## The band gap of crystals of space group I-4m2 and the search for a given value

I searched 11 crystals of space group I-4m2 for a band gap of 1.051 eV, allowing 0.070 eV. The calculations were made with rSCAN in GPAW, one candidate after another. All structures had first been relaxed with PBE, and the calculations were made on those.

The table below lists the mean atomic mass of each candidate, which was known beforehand:

| candidate | mean atomic mass (u) |
|---|---|
| Ga2InAs3 | 80 |
| GaIn2P3 | 65 |
| HfTiSi2O8 | 34 |
| AlGa2As3 | 65 |
| CsGa3 | 86 |
| SnPb | 163 |
| ZnHg2Te2Se | 133 |
| MgCd2Te3 | 105 |
| GaIn2Sb3 | 111 |
| Al2GaAs2P | 51 |
| MgCd2Se3 | 81 |

Earlier results for crystals of space group I-4m2 show that those with a higher mean atomic mass mostly have a smaller band gap. I used this to guide the choice of candidates.

I began with CsGa3, whose band gap came out as 0.173 eV. The result being too low, the next candidate was Al2GaAs2P, which has a lower mean atomic mass (51 u). It gave 1.720 eV. This value is too high. A higher mean atomic mass was called for, so I chose Ga2InAs3, at 80 u, which gave 0.185 eV. Since this falls short of the target, I turned to a crystal with a lower mean atomic mass, namely GaIn2P3 (65 u), and obtained 1.025 eV. The search can stop here, as this crystal matches the target value, 1.051 eV.